The question addressed was at which strain along [100] under uniaxial stress the volume per atom of SnPb5Se3S3 (Cm) attains 26.271 Å³, within 0.020 Å³. It was answered by PBEsol calculations performed with GPAW 26.7.0. Calculations can be performed only at the following settings: -4.5, -3, -1.5 and 0 %.

A first calculation was made at 0 %, yielding 26.564 Å³. A value that is too high has been obtained up to this point. Since stretching a crystal usually gives it more volume, the setting -1.5 % is selected next, and the result is 26.419 Å³. According to a straight line through the last two runs, the target lies at about -3.0 %. The closest setting available, -3 %, gave 26.269 Å³. This lies within the tolerance, and the search is ended.